Suppose we want the maximum atomic spin moment of Cr3Fe3Sn2 (P-6m2) to be 2.155 μB, within 0.004 μB. At which strain along [0001] under uniaxial stress does this happen? We find out through calculations with vdW-DF-cx, run in SIESTA. For these calculations we started from crystal structures that had been relaxed with PBE. Only -2, -1, 0, +1 and +2 % are available as settings for the runs, and any answer must be chosen from among them.

We begin with a first run at -2 %, which gives 2.115 μB.

Since the first run sat at the edge of the available settings and its value was too low, all remaining candidates lie on one side. Of these, 0 % comes next, and it gives 2.158 μB.

The result lies within the tolerance, which means the search is finished. Reaching 2.155 μB took two runs.